### Matching a wanted formation energy across crystals of space group P2_1/m

The task: find one of 15 crystals of space group P2_1/m whose formation energy is −0.97 eV/atom, within 0.10 eV/atom. We calculate candidates one by one with PBEsol in the unnamed code.

For each candidate, earlier calculations provide the mean nearest-neighbour distance. We list these values below.

```
candidate   mean nearest-neighbour distance (Å)
Mn2CoNiP2                                 2.219
Ge2SiN4                                   1.778
Lu2Si2O7                                  1.720
Al6Se7                                    2.527
InAu3BiSb                                 2.815
CoNiSiGe                                  2.280
Sc2Si2O7                                  1.696
TiMo                                      2.628
Ti3P2N2                                   2.030
CoNiPd2Pt2                                2.581
La2Si2O7                                  1.761
GeSn2P4                                   2.419
Si3Sn                                     2.415
ZrTiSi2                                   2.529
Y2Si2O7                                   1.729
```

For crystals of space group P2_1/m, earlier results link the two properties: when the mean nearest-neighbour distance is larger, the formation energy is mostly higher. We choose candidates with this in mind.

First we calculate Lu2Si2O7. We get −3.25 eV/atom. Too low. Si3Sn has a larger mean nearest-neighbour distance, 2.415 Å. Its result is 0.15 eV/atom. A straight line through the last two results puts the target at a mean nearest-neighbour distance of about 2.186 Å. Mn2CoNiP2 comes nearest among those left, with 2.219 Å. It gives −0.68 eV/atom. We draw a straight line through the last two points. It predicts the target near a mean nearest-neighbour distance of 2.151 Å. The closest remaining candidate is Ti3P2N2 (2.030 Å). Its result is −1.02 eV/atom. This is the crystal we are looking for, so the search ends.